The objective is a density of 6.546 g/cm³ for BaSr3Pb4 (Cm), to within 0.010 g/cm³, by adjusting the biaxial strain in the (001) plane. Each run is a PBE calculation in SIESTA 5.4.2. Calculations are available only at the following settings: -1, -0.5, 0, +0.5 and +1 %.

At 0 %, the initial run gives 6.594 g/cm³. The value so far is too high. Since stretching a crystal usually lowers its density, the next run uses +1 %, which gives 6.500 g/cm³. A straight line through the last two runs reaches the target at about +0.51 %. The nearest available setting is +0.5 %, which gives 6.546 g/cm³. This meets the tolerance, and the search is complete after three runs.